Goal: a density of 5.849 g/cm³ (tolerance 0.005 g/cm³) for Ba2ZnBiAs (Ima2), by adjusting the strain along [100] under uniaxial stress. Method: PBE in VASP. The available settings are limited to 0, +0.8, +1.6 and +2.4 %, and I have no runs at any other value.

I began with a run at 0 %, which gave 5.943 g/cm³. The last value was too high. Because stretching a crystal usually lowers its density, I chose +0.8 % for the next run, and it gave 5.912 g/cm³. From a straight line through the last two runs I expected the target near +2.43 %. The run at +2.4 %, the nearest setting, gave 5.852 g/cm³. The result lies within the tolerance of the target, so no further runs are needed.